The task is to find a crystal with a minimum optical phonon frequency of 194.9 cm⁻¹ among 12 crystals of two elements. A result within 10.0 cm⁻¹ counts. We run WC in GPAW, one candidate at a time.

The table below lists the volume per atom for each candidate. These values come from earlier calculations.

```
candidate     structure  volume per atom (Å³)
TiGa             P4/mmm                  15.2
YSn3         Cu3Au type                  25.1
PdSe          NiAs type                  18.0
CdS            wurtzite                  24.7
Li2O       antifluorite                   8.4
In2Ge      antifluorite                  25.8
ZrZn3        Cu3Au type                  16.1
RbCl           P6_3/mmc                  43.6
TaB2             P6/mmm                   9.1
Mg3P2             P-3m1                  19.3
AlSb           wurtzite                  29.1
SrCl2              Pnnm                  32.7
```

Here a rule from crystals of two elements helps. As the volume per atom goes up, the minimum optical phonon frequency mostly goes down in these crystals. We choose accordingly.

First up: In2Ge. We get a minimum optical phonon frequency of 99.8 cm⁻¹. Since the value is too low, a crystal with a smaller volume per atom is chosen next. This is Mg3P2, with 19.3 Å³, and it gives 160.7 cm⁻¹. A linear estimate from the last two results points to a volume per atom near 15.6 Å³. The closest remaining candidate is TiGa, with 15.2 Å³. Its result is 198.1 cm⁻¹. TiGa gives 198.1 cm⁻¹. That meets the target of 194.9 cm⁻¹. It took three runs.